From 9 crystals that contain tantalum, a crystal with a Fermi velocity of 7.699 ×10⁵ m/s, within 0.200 ×10⁵ m/s, is to be found. Candidates are calculated singly with PBE in VASP 6.6.1. Structures relaxed beforehand with LDA were used. Known values of the mean atomic mass for all candidates are as follows.

| candidate | structure | mean atomic mass (u) |
|---|---|---|
| ZrTaSiN | R3m | 79 |
| TaCrC2 | R-3m | 64 |
| TaNbC2 | R-3m | 74 |
| TaW3 | Fm-3m | 183 |
| TiTaSi2 | Cmmm | 71 |
| TaVC2 | R-3m | 64 |
| TaAl2Ni | I-4m2 | 73 |
| TaMoC2 | R-3m | 75 |
| TaWC2 | R-3m | 97 |

In choosing among the candidates, use is made of the observation that, for crystals that contain tantalum, a higher mean atomic mass mostly goes with a higher Fermi velocity. First, TaW3 is calculated. Its Fermi velocity is 7.940 ×10⁵ m/s. This is too high, so a crystal with a lower mean atomic mass is taken next: TaWC2, with 97 u. It gives 7.592 ×10⁵ m/s. This matches 7.699 ×10⁵ m/s within the tolerance, so the search is concluded with this crystal.